### A screen of point defects in crystals that contain oxygen by gap between filled and empty levels

The question here is which of 13 point defects in crystals that contain oxygen reaches a gap between filled and empty levels of 0.32 eV, give or take 0.03 eV. We calculated the gap between filled and empty levels one candidate at a time, using rVV10 in the unnamed plane-wave code. We start from the changes in volume per atom of the candidates, which were calculated before:

```
candidate   crystal structure                                            defect  change in volume (%)
ZrHfO4                  P-4m2                                           12.5% Y                   1.0
PdN2O6                 P2_1/c                        Ge-doped, cell of 36 atoms                   4.3
CrO3                     Ama2  16.7% P, −1.2% biaxial strain in the (001) plane                 -18.2
NiO2                CdI2 type                        Pd-doped, cell of 54 atoms                   1.0
AgNO2                    Imm2                         C-doped, cell of 32 atoms                  -0.2
HgO                      Pnma                         P-doped, cell of 32 atoms                   2.8
Bi2S2O                 P4/nmm                                              5% P                   0.3
PbO                    P6_3mc                        Bi-doped, cell of 32 atoms                  -0.5
WMoO6                      Pm                        Ta-doped, cell of 32 atoms                   0.7
SrBi2O4                  C2/m                         S-doped, cell of 28 atoms                   7.7
MgZn2Hg3O6               P3m1                        Ga-doped, cell of 36 atoms                  -0.1
VClO                     Pmmn   25% Se, +1.5% biaxial strain in the (001) plane                   1.9
CuSiO3                   Pmma                                          12.5% Sn                   1.8
```

Earlier results for point defects in crystals that contain oxygen show that those with a larger change in volume per atom mostly have a larger gap between filled and empty levels. We used this to guide which candidate to try.

For Ga-doped MgZn2Hg3O6, our first candidate, we get a gap between filled and empty levels of 0.00 eV.

This is too low, so next we tried a crystal with a larger change in volume per atom: P-doped HgO, whose change in volume per atom is 2.8 %. It gives 0.30 eV.

So this is the crystal we were looking for.